Searching crystals that contain germanium for a chosen density

We ask which of 11 crystals that contain germanium has a density of 7.30 g/cm³, within 0.20 g/cm³. The density is calculated with PBE in VASP 6.6.1, one candidate at a time. The following table gives the mean atomic mass, already available for all candidates.

```
candidate,mean atomic mass (u)
Si3Ge4C (P3m1),48.3
Si5Ge6Sn (P-4m2),57.9
Si5GeN8 (Pm),23.2
FeGe (C2/m),64.2
TiCoGe (P-62m),59.8
ZnSi2GeN4 (I-4),31.3
Ti3Ir3Si2Ge (P-62m),94.3
Si9Ge (I-4),32.5
Hf4SiGeSn2O16 (P-4m2),54.5
GeCO4 (P4/nbm),24.8
SiGe2Pb3 (P3m1),132.5
```

Earlier results for crystals that contain germanium show that those with a higher mean atomic mass mostly have a higher density. This trend guides the choice among the candidates. For ZnSi2GeN4, the first candidate, the calculated density is 4.51 g/cm³. That falls short of the target, which points to a higher mean atomic mass. The next candidate is FeGe (64.2 u), and it yields 7.72 g/cm³. A straight line through the last two results puts the target at a mean atomic mass of about 59.9 u. Among the remaining candidates, TiCoGe comes nearest, at 59.8 u, and it gives 7.21 g/cm³. The search thus ends with this crystal, which matches the target of 7.30 g/cm³ within the tolerance. In total it took three runs.